Which of the crystals of space group R3c has the required minimum direct gap?

Among 11 crystals of space group R3c, which one has a minimum direct gap equal to 4.526 eV, to within 0.200 eV? We answer this by calculating the minimum direct gap of candidates in turn, using HSE06 in VASP 6.6.1. It should be borne in mind that the atomic positions and cell shapes come from a prior relaxation with PBEsol.

The known mean atomic masses of the candidates are these.

```
candidate  mean atomic mass (u)
SrTiO3                       37
LaScO3                       46
ScBiO3                       60
YInO3                        50
CrBiO3                       62
YScO3                        36
NaTaS3                       60
AlInO3                       38
NaTaO3                       50
AlBiS3                       66
NaTaSe3                      88
```

We are guided by earlier results for crystals of space group R3c: within this group, a higher mean atomic mass mostly goes with a smaller minimum direct gap.

The search opens with NaTaS3, which gives 1.422 eV. The result is below the target. The next candidate should have a lower mean atomic mass, and SrTiO3, at 37 u, gives 3.635 eV. Too low, so a lower mean atomic mass is wanted. We take YScO3 (36 u), which yields 6.316 eV. After three runs, the position is as follows. The search rule and the values already obtained place the wanted mean atomic mass between 36 u and 37 u, yet no remaining candidate lies within those limits. The nearest we came was SrTiO3, with 3.635 eV.